### Target band gap within crystals that contain strontium

Target: a band gap of 2.572 eV, within 0.100 eV, among 10 crystals that contain strontium. Candidates are run one by one with WC in SIESTA 5.4.2.

Candidates and their formation energy, known from earlier calculations:

```json
[
  {"candidate": "Sr2Cl2O (Cmmm)", "formation energy (eV/atom)": -2.7800},
  {"candidate": "SrCaZr2O6 (Cmmm)", "formation energy (eV/atom)": -3.5378},
  {"candidate": "SrTl (CsCl type)", "formation energy (eV/atom)": -0.5575},
  {"candidate": "Sr2SiO4 (I4/mmm)", "formation energy (eV/atom)": -3.0686},
  {"candidate": "Sr3PbO4 (Pm-3m)", "formation energy (eV/atom)": -2.5266},
  {"candidate": "SrCaZr2O6 (I-42m)", "formation energy (eV/atom)": -3.4856},
  {"candidate": "Sr2MgB2Se6 (C2/m)", "formation energy (eV/atom)": -1.0259},
  {"candidate": "SrO (P6_3/mmc)", "formation energy (eV/atom)": -2.8887},
  {"candidate": "Sr2LaTaO6 (Pmm2)", "formation energy (eV/atom)": -3.1982},
  {"candidate": "Sr2SnO4 (Cmce)", "formation energy (eV/atom)": -2.5519}
]
```

Earlier results for crystals that contain strontium show that those with a higher formation energy mostly have a smaller band gap. This guides the choice here.

The search starts with SrCaZr2O6 (I-42m), which gives 3.703 eV. The result exceeds the target, so the search moves to a higher formation energy: Sr2SnO4 (-2.5519 eV/atom) yields 2.625 eV. This crystal is the one looked for, found after two runs.